## The minimum direct gap of crystals that contain antimony and the search for a specified value

Calculations with r2SCAN+rVV10, performed in VASP 6.6.1 for one candidate at a time, are used to find which of 13 crystals that contain antimony has a minimum direct gap of 1.44 eV to within 0.10 eV. The calculations were performed on structures that had been relaxed with PBE beforehand.

For all candidates, the mean atomic mass is available in advance, as shown below.

| candidate | structure | mean atomic mass (u) |
|---|---|---|
| K3Sb | P6_3/mmc | 59.8 |
| KNa2SbCl6 | P4/m | 42.0 |
| Al3InSb4 | Amm2 | 85.4 |
| Al3GaSb3As | R3m | 73.9 |
| KV2SbO8 | R-3 | 32.6 |
| AlGa2Sb2As | Imm2 | 80.8 |
| BaCdSbF | P4/nmm | 97.6 |
| Li2TaSbO6 | R-3 | 41.3 |
| Li2BiSbO6 | P4/m | 44.1 |
| InSbTeS2 | Imm2 | 85.7 |
| Cu2BiSbS4 | P2_1/m | 73.3 |
| KNa2SbI6 | P4/m | 96.8 |
| Ga3SbAs2 | Imm2 | 80.1 |

For crystals that contain antimony, earlier results indicate that the minimum direct gap is mostly smaller where the mean atomic mass is higher. This trend is used to choose the next candidate.

For Li2BiSbO6, the first candidate, the minimum direct gap comes out as 0.79 eV. As the result falls short of the target, the next candidate should have a lower mean atomic mass. KV2SbO8, at 32.6 u, is chosen and yields 3.02 eV. A linear estimate from the last two results places the target near a mean atomic mass of 40.7 u. The nearest remaining candidate is Li2TaSbO6, with 41.3 u, which yields 3.76 eV. Contrary to expectation, the result for Li2TaSbO6 moves away from the target. Since the mean atomic mass does not account for everything, the search is continued. Since the result is too high, the search moves to a higher mean atomic mass. The candidate KNa2SbCl6, whose mean atomic mass is 42.0 u, gives 1.40 eV. This result matches the target within the tolerance, so the crystal is the one being looked for. The search required four runs.